We determine, with HSE06 calculations in VASP, the thickness of a film with (110) faces that brings the mean nearest-neighbour distance of SiN2 (Pa-3) to 1.578 Å within 0.001 Å. The available settings are limited to 4.7, 6.3, 7.9 and 9.4 Å.

At 7.9 Å, the first run yields 1.582 Å. The result is too high. With only one point the direction is unknown, so the next run is at 4.7 Å, giving 1.567 Å.

With the target bracketed by the runs at 4.7 Å and 7.9 Å, the next setting is 6.3 Å, which gives 1.579 Å. With this result inside the tolerance, the search is complete after three runs.